The task: find the pressure that gives LiAlO2 (R-3m) a band gap of 6.63 eV, within 0.01 eV. We use PBEsol in Quantum ESPRESSO 7.5. Only the settings 0, 1.5, 3 and 4.5 GPa are available for a run, and the search stays within them.

The search begins at 0 GPa, which gives 6.34 eV.

The search starts at the end of the available range, but the value there is too low. As a result, every remaining candidate lies on one side, and 3 GPa comes next. It yields 6.54 eV.

A straight line through the last two runs reaches the target at about 4.3 GPa. The nearest available setting is 4.5 GPa, and it gives 6.63 eV.

That is close enough to the target of 6.63 eV, and the search ends here.